The search covers 9 crystals of space group R32 that contain fluorine. For each candidate, VASP calculates the minimum direct gap with PBE. The target is 5.65 eV, with a tolerance of 0.10 eV. For each candidate, the volume per atom is already known from earlier calculations. The table shows these values.

| candidate | volume per atom (Å³) |
|---|---|
| RbCd2BO3F2 | 21.728 |
| Be2TlBO3F2 | 13.165 |
| RbHg2BO3F2 | 22.189 |
| CsBe2BO3F2 | 14.169 |
| RbBe2BO3F2 | 13.178 |
| NaBe2BO3F2 | 11.134 |
| KBe2BO3F2 | 12.429 |
| RbMg2BO3F2 | 17.910 |
| RbZn2BO3F2 | 17.864 |

Earlier results for crystals of space group R32 that contain fluorine show that those with a larger volume per atom mostly have a smaller minimum direct gap. This guides the choice of candidates. The search begins with RbZn2BO3F2, which gives a minimum direct gap of 3.86 eV. This result is too low. The next candidate therefore has a smaller volume per atom. It is Be2TlBO3F2, with a volume per atom of 13.165 Å³. Its result is 4.86 eV. The value is too low. NaBe2BO3F2 is calculated next, because its volume per atom of 11.134 Å³ is smaller. The result is 5.65 eV. This crystal meets the tolerance. The search among candidates is complete.